This exercise looks for a density of 6.936 g/cm³, within 0.200 g/cm³, among 11 crystals that contain bismuth. Candidates are run one after the other with PBE in the unnamed plane-wave code.

Below, the candidates are listed with their known mean atomic mass.

| candidate | structure | mean atomic mass (u) |
|---|---|---|
| Al3BiO3 | P6_3/m | 48.27 |
| Bi6O | R-3 | 181.41 |
| BeBi3 | P6_3/mmc | 158.99 |
| BiSbS4 | I4_1/a | 76.50 |
| Ge2Bi2O | P-3m1 | 115.84 |
| CdBi2 | P6_3/mmc | 176.79 |
| FeBiO4 | Cmmm | 54.80 |
| Si3Bi2TeSe2 | P4/mmm | 98.47 |
| SnBi4Te | P4/nmm | 180.37 |
| BaBi2O3 | P6/mmm | 100.55 |
| HfBiH2 | P6/mmm | 97.37 |

Within crystals that contain bismuth, earlier results show that the density is mostly higher when the mean atomic mass is higher. Candidates are chosen with this in mind.

1. First we calculate Bi6O: the density is 10.889 g/cm³.
2. Since the value is above the target, the next choice is BiSbS4, whose mean atomic mass is lower at 76.50 u. The result is 5.079 g/cm³.
3. Drawing a straight line through the last two results gives a mean atomic mass of about 110.03 u for the target. Next, then, is Ge2Bi2O (115.84 u), with 6.281 g/cm³.
4. We need a higher value and therefore a higher mean atomic mass. The next candidate, BeBi3 (158.99 u), yields 8.633 g/cm³.

The search ends without a match. Based on the results so far and the search rule, the wanted crystal should have a mean atomic mass between 115.84 u and 158.99 u, but none of the untried candidates falls in that range. The closest result came from Ge2Bi2O, with 6.281 g/cm³.